**Finding the biaxial strain in the (0001) plane that gives SiSn (P-6m2) the wanted mean nearest-neighbour distance**

So here's the problem: for SiSn (P-6m2), what biaxial strain in the (0001) plane gives a mean nearest-neighbour distance of 2.469 Å, to within 0.001 Å? We'll work it out with r2SCAN calculations in GPAW 26.7.0. We can only run the calculation at a fixed set of settings, namely -2.4, -1.6, -0.8 and 0 %.

We start at 0 % and get 2.486 Å. The current value is too high. It is known that stretching a crystal usually moves its atoms apart. Following that, the next setting is −1.6 %, with a result of 2.469 Å. So the result falls within the tolerance, and the search is finished after two runs.